The task is to find the biaxial strain in the (010) plane at which GaAl3N4 (Pm) has an in-plane stress of -6.41 GPa. A result within 0.70 GPa counts. We use MACE-MPA-0+D3(BJ) in MACE. The answer must come from the settings we can actually run. Those are -2, -1, +1 and +2 %, and only those.

Our starting point is +1 %. There the value is 3.58 GPa.

We are too high at the moment. Recall that more stretching needs more tensile stress. This points us to -1 %, which gives -3.43 GPa.

A linear estimate from the last two runs puts the target near -1.9 %. We take the closest setting we have, -2 %. The result is -6.75 GPa.

This is close enough to the target of -6.41 GPa. We stop here.

For reference, the next table repeats each run from the text above, in the sequence in which the runs were carried out.

| strain (%) | in-plane stress (GPa) |
|---|---|
| 1 | 3.58 |
| -1 | -3.43 |
| -2 | -6.75 |